Target: a c-axis product of resistivity and mean free path of 9.92 ×10⁻¹⁶ Ω m² for MgB2 (P6/mmm), with a tolerance of 0.20 ×10⁻¹⁶ Ω m². We vary the pressure and calculate each case with r2SCAN in the unnamed code. Any run has to use one of 0, 5, 10 and 20 GPa. Settings in between are not available.

The first calculation is at 0 GPa, and it gives 11.09 ×10⁻¹⁶ Ω m². The first run used an end of the available range and gave a value above the target. Only settings on one side remain, so 10 GPa is run next. It gives 10.25 ×10⁻¹⁶ Ω m².

Good direction, not there yet. Going further to 20 GPa gives 9.42 ×10⁻¹⁶ Ω m². The two neighbouring settings 10 GPa and 20 GPa give results on either side of 9.92 ×10⁻¹⁶ Ω m², and both are outside the tolerance. 10 GPa is the nearer of the two, with 10.25 ×10⁻¹⁶ Ω m². If we connect the two results with a straight line, it meets 9.92 ×10⁻¹⁶ Ω m² at about 14.0 GPa.